### A hunt through crystals of space group Pmn2_1 for a given minimum optical phonon frequency

The task: find, among 12 crystals of space group Pmn2_1, a crystal whose minimum optical phonon frequency comes within 2 cm⁻¹ of 80 cm⁻¹. The unnamed code computes one candidate after the other with PBE.

Earlier work has calculated the bulk modulus for all candidates. The table lists them.

```
candidate  bulk modulus (GPa)
TiNiGe2                   108
HgCdTe2                    34
TiWO5                     126
MgAu2SiS4                  12
CdHgS2                     52
Li2MgSiS4                  41
HgCdSe2                    43
GaAlAs2                    64
MgAg2SiS4                  55
NiRu5                     290
ZrHfCN                    234
LiAgH2                     44
```

Among crystals of space group Pmn2_1, a higher bulk modulus mostly goes with a higher minimum optical phonon frequency, according to earlier results. The search uses this to pick its next candidate.

MgAg2SiS4 goes first, with a minimum optical phonon frequency of 35 cm⁻¹. To raise the value, we try TiWO5, with a bulk modulus of 126 GPa, which is higher. It returns 24 cm⁻¹. Here the rule of thumb fails: TiWO5 lands further from the target, and the bulk modulus proves only a rough guide. The search continues. Since the value lies below the target, we choose NiRu5 for its higher bulk modulus, 290 GPa. Its result is 79 cm⁻¹. With that, the search finds its crystal and ends.